We are given 12 crystals that contain ruthenium and wish to find one whose density of states near the Fermi level lies within 0.020 states/eV per atom of 0.474 states/eV per atom. The density of states near the Fermi level is computed for a single candidate at a time, with LAK in VASP 6.6.1. The crystal structures had been relaxed beforehand with r2SCAN.

The known mean atomic masses of the candidates are these.

| candidate | mean atomic mass (u) |
|---|---|
| Ta2Al5Ru (P4/mmm) | 74.7 |
| TiRuWC (P-6m2) | 86.2 |
| KRu2BiO6 (Imm2) | 54.6 |
| PtRu7 (Fmm2) | 112.8 |
| RhRu2 (C2/c) | 101.7 |
| AlRu3 (Immm) | 82.5 |
| TiRuCN (P6_3mc) | 43.7 |
| TiTaRu2 (P4/mmm) | 107.7 |
| RhRu (C2) | 102.0 |
| NiRuGe4 (R-3m) | 75.0 |
| Ba2NbRuO6 (Fm-3m) | 56.5 |
| RuBiO3 (cubic perovskite) | 71.6 |

Earlier results for crystals that contain ruthenium show that those with a higher mean atomic mass mostly have a higher density of states near the Fermi level. We use this to guide the choice.

We begin with TiRuCN, and its density of states near the Fermi level is found to be 0.407 states/eV per atom.

That is too low, so we turn to a crystal with a higher mean atomic mass: KRu2BiO6, whose mean atomic mass is 54.6 u. It gives 0.292 states/eV per atom.

This result for KRu2BiO6 runs against the rule of thumb, showing that other things besides the mean atomic mass matter. The search continues. To bring the value up, we move to Ta2Al5Ru, whose mean atomic mass of 74.7 u is higher. Its result is 0.461 states/eV per atom.

That matches the target of 0.474 states/eV per atom, so this crystal is the one sought.